# Worked example: which pressure yields the wanted lattice parameter b for Nb2SiC (Pmmn)

Exercise: find the pressure for which the lattice parameter b of Nb2SiC (Pmmn) equals 4.7481 Å to within 0.0050 Å. We use PBE, as implemented in CP2K. The allowed settings are 0, 3, 6 and 12 GPa, and no others.

Step 1: run at 0 GPa. The value is 4.7995 Å. Physics helps here: pressure usually shortens the lattice parameters. The current value is too high. So we move to 6 GPa. Its result is 4.7498 Å. This lies within the tolerance, so we are done.